The question is which strain along [001] under uniaxial stress gives AlGa3SbAs3 (Cm) a uniaxial stress of 1.22 GPa, within 0.10 GPa. It was answered by calculations with GFN1-xTB in tblite 0.8.0. Calculations are available only at the following settings: -1.6, -0.8, +0.8 and +1.6 %.

The first run, at −1.6 %, gives −1.15 GPa.

The value so far is too low. Since more stretching needs more tensile stress, the next setting to try is +0.8 %, which gives 0.59 GPa.

A straight line through the last two runs reaches the target at about +1.67 %. The nearest available setting is +1.6 %, which gives 1.17 GPa.

At +1.6 % the result is 1.17 GPa, close enough to 1.22 GPa. The search took three runs.